I used MACE-MPA-0+D3(BJ) in MACE 0.3.16 to find which of 12 crystals of three elements reaches an elastic constant C11 of 132.08 GPa. The tolerance was 9.00 GPa, and each run covered one candidate. Earlier calculations give the volume per atom of each candidate. Here they are:

| candidate | structure | volume per atom (Å³) |
|---|---|---|
| Ta2W2O11 | R-3m | 16.360 |
| MgSn3O4 | P4mm | 17.677 |
| Na3SbS4 | I-43m | 22.216 |
| ScInO3 | R32 | 12.414 |
| Cs2TeI6 | Fm-3m | 45.306 |
| In8Se7S | P3m1 | 29.832 |
| Al2SbP | R3m | 23.948 |
| Hf4SeS7 | P3m1 | 21.866 |
| NaCoO2 | R-3m | 9.615 |
| ScGa5N6 | R3 | 11.734 |
| Zn3CdO4 | P-43m | 13.143 |
| YAlS3 | R32 | 20.571 |

The choice was guided by earlier results for crystals of three elements. In those, a larger volume per atom mostly came with a lower elastic constant C11.

I started with Zn3CdO4, which gives 143.05 GPa. That is too high. So the next candidate has a larger volume per atom: Ta2W2O11, at 16.360 Å³. It gives 132.77 GPa. So this is the crystal that meets 132.08 GPa.